Biaxial strain in the (0001) plane required for a target minimum direct gap in Sb2TeSe2 (R-3m)

Sb2TeSe2 (R-3m): the biaxial strain in the (0001) plane is sought at which the minimum direct gap equals 0.528 eV within 0.009 eV. Runs use r2SCAN+rVV10 in VASP. The available settings are limited to -2, -1, 0, +1 and +2 %.

At −2 % the result is 0.633 eV.

Run one sat at the edge of the available settings and came out too high. With one side left to search, 0 % is next. Result: 0.554 eV.

From a straight line through the two latest results, the target is expected near +0.7 %. At +1 %, the nearest setting available, the result is 0.508 eV.

Result: no suitable setting. The target, 0.528 eV, is bracketed by 0 % and +1 %, which are adjacent among the available settings. Neither is within tolerance. The nearest value, 0.508 eV, comes from +1 %. Interpolating linearly gives about +0.6 %.